The task is to find, among 11 point defects in crystals that contain tin, a crystal with a change in volume per atom of 0.4 %, to within 0.1 %. Each candidate is calculated separately with SG4 in VASP 6.6.1. For every candidate, the distance to the site's neighbours is already known from earlier calculations. Here they are.

\begin{tabular}{lrrr}
\hline
candidate & crystal structure & defect & mean distance to neighbours (Å) \\
\hline
Cu2ZnSnSe4 & I-42m & Hf-doped, cell of 40 atoms & 2.529 \\
Ca3SnO & Pm-3m & Ge-doped, cell of 40 atoms & 3.346 \\
CdAg2SnSe2S2 & Fmm2 & O-doped, cell of 32 atoms & 2.240 \\
CuAgHgSnTe4 & I-4 & Pd-doped, cell of 40 atoms & 2.582 \\
SrSnO3 & Imma & Ge-doped, cell of 30 atoms & 1.938 \\
Cu2HgSnS4 & I-42m & Al-doped, cell of 32 atoms & 2.272 \\
ZnSnO3 & R3c & Ge-doped, cell of 40 atoms & 1.948 \\
Au5Sn & R32 & Sc-doped, cell of 24 atoms & 2.889 \\
ZnSnAs2 & I-42d & Si-doped, cell of 32 atoms & 2.393 \\
ZnHgSn2Sb4 & I-4 & In-doped, cell of 32 atoms & 2.811 \\
CdAg2SnSeS3 & Cm & 8.33\% Cl & 2.769 \\
\hline
\end{tabular}

A trend from earlier results guides the choice. Among point defects in crystals that contain tin, those whose distance to the site's neighbours is larger mostly have a change in volume per atom that is larger.

First in line is Ge-doped ZnSnO3. The calculated change in volume per atom is -1.9 %. We are below the target, so the next crystal should have a larger distance to the site's neighbours. CdAg2SnSeS3 with 8.33% Cl fits, with 2.769 Å, and gives 1.2 %. Following the straight line through the last two results leads to a distance to the site's neighbours near 2.557 Å. The best match left is Pd-doped CuAgHgSnTe4, at 2.582 Å. Its value is 0.4 %. This crystal meets the target of 0.4 %. The search took three runs.